Here the biaxial strain in the (010) plane is varied until the calculated band gap of W3MoS8 (Imm2) lies within 0.01 eV of 0.95 eV. All runs use rev-vdW-DF2 in VASP 6.6.1. The available settings are -3, -2, -1 and 0 %, and runs at any other setting are not possible.

At -3 %, the starting point, the result is 1.03 eV.

With the starting setting at the edge of what is available and its result above the target, the search can only proceed in one direction. It moves to -1 %, where the calculation returns 0.95 eV.

This result lies within the tolerance around the target of 0.95 eV, so the search stops here after two runs.